Which of 12 crystals that contain oxygen has a band gap of 2.8 eV, within 0.2 eV? Candidates are calculated one at a time with PBE0@PBE using GPAW 26.7.0. The input structures had been relaxed with PBEsol.

The table below gives the known mean atomic mass of every candidate.

\begin{tabular}{lr}
\hline
candidate & mean atomic mass (u) \\
\hline
Zr3HfO8 (P-42m) & 48.35 \\
ZrTeO4 (Cmmm) & 47.14 \\
NaHO (R3m) & 13.33 \\
HfSiSn2O8 (Pm) & 47.67 \\
MgO (rock salt) & 20.15 \\
In2GeSnO6 (R3) & 51.70 \\
CO2 (P3\_121) & 14.67 \\
MgAl4PbO8 (F-43m) & 33.39 \\
GeSnO4 (I4\_1md) & 42.56 \\
SrZrAl2O6 (P4/mmm) & 32.88 \\
SiO2 (C222\_1) & 20.03 \\
ZrSi2GeO8 (I-4m2) & 29.00 \\
\hline
\end{tabular}

Earlier results for crystals that contain oxygen show a trend. Those with a higher mean atomic mass mostly have a smaller band gap. This trend guides the choice of candidates.

First, NaHO is calculated. It gives 6.0 eV.

The result is above the target. The next candidate should have a higher mean atomic mass. That is MgAl4PbO8, at 33.39 u, which gives 3.9 eV.

A linear estimate from the last two results points to a mean atomic mass near 43.90 u. The closest remaining candidate is GeSnO4 (42.56 u). Its result is 3.6 eV.

The value exceeds the target. The search moves to a higher mean atomic mass. HfSiSn2O8 has 47.67 u and gives 4.5 eV.

The result for HfSiSn2O8 moved away from the target, against the rule of thumb. So the mean atomic mass is not all that counts. The search goes on. Since the value is too high, we choose In2GeSnO6, with a higher mean atomic mass of 51.70 u. The calculation gives 2.9 eV.

This crystal reaches 2.8 eV within the tolerance. The search stops here.